### Finding the pressure at which InSbAsP (R3m) has the required density

r2SCAN+rVV10 calculations in VASP are used to find at which pressure the density of InSbAsP (R3m) equals 5.21 g/cm³, within 0.03 g/cm³. Calculations can be carried out only at the following settings: 0, 1, 2 and 4 GPa.

Starting at 0 GPa, the result is 4.69 g/cm³. Physically, pressure raises the density. The value so far being too low, the next run uses 1 GPa and produces 4.86 g/cm³. Next, a linear estimate through the last two runs gives about 3.1 GPa, so the run is made at 4 GPa, the nearest available. It gives 5.21 g/cm³. The search is complete, since this value is within the tolerance.